**Among crystals that contain vanadium, a crystal with the wanted band gap**

This search covers 13 crystals that contain vanadium and looks for a band gap of 2.793 eV within 0.080 eV, using PBE+U as implemented in SIESTA 5.4.2 for one candidate after another. The crystal structures were relaxed beforehand with PBE, not with the method used for these values.

Below is the mean atomic mass of each candidate, known before the search starts.

| candidate | structure | mean atomic mass (u) |
|---|---|---|
| LaVO4 | I4_1/amd | 42.31 |
| LiVNiO4 | Cmcm | 25.80 |
| HfTi2VO8 | Cm | 37.76 |
| VCdAgO4 | Pnma | 47.89 |
| LuVO4 | I4_1/a | 48.32 |
| LuYV2O8 | I-4 | 41.15 |
| V2Mn2O7 | C2/m | 29.43 |
| LiVAsO5 | Pnma | 26.60 |
| Li2V3MnO8 | R3m | 24.97 |
| YVO4 | I4_1/a | 33.97 |
| TiVO4 | P2_1/m | 27.13 |
| V2Cu2O7 | C2/m | 31.00 |
| Li2NbVO6 | R-3 | 25.37 |

A useful guide for crystals that contain vanadium: in earlier results, a higher mean atomic mass mostly came with a larger band gap. We choose candidates with this in mind.

We start with LaVO4, which gives 3.191 eV. That is too high, so next we take a crystal with a lower mean atomic mass: HfTi2VO8, whose mean atomic mass is 37.76 u. It gives 1.554 eV. A straight line through the last two results puts the target at a mean atomic mass of about 41.20 u. Of the candidates left, LuYV2O8 comes nearest (41.15 u), and it gives 2.789 eV. LuYV2O8 meets the target with 2.789 eV, after three runs.